Of 10 crystals that contain aluminium, one is sought whose mean nearest-neighbour distance is 2.408 Å, within 0.010 Å. Runs use r2SCAN in VASP, one candidate after another.

The table lists the mean atomic mass of each candidate, which is already known.

| candidate | mean atomic mass (u) |
|---|---|
| AlCu2Ag (Heusler) | 65.5 |
| AlGa3H12 (R-3m) | 15.5 |
| YAlP2 (P3m1) | 44.5 |
| Al3Ga3Sb4As2 (Cm) | 77.2 |
| Al2Ga6AsP7 (P3m1) | 47.8 |
| Al2CuAuSe4 (I-4) | 78.8 |
| NbAlRu (Amm2) | 73.7 |
| Al2GaB3Sb6 (P3m1) | 73.9 |
| Al6CuPt3Rh2 (Cmmm) | 84.7 |
| Al2Ni2CuPt (P-4m2) | 71.7 |

Earlier results suggest a rule for crystals that contain aluminium. Those with a higher mean atomic mass mostly show a larger mean nearest-neighbour distance, and the next candidate is picked accordingly.

For Al2CuAuSe4, the first candidate, the mean nearest-neighbour distance is 2.430 Å. Since the value is too high, Al2GaB3Sb6 is chosen for its lower mean atomic mass of 73.9 u. Its result is 2.411 Å. That result meets the target of 2.408 Å, and the search stops after two runs.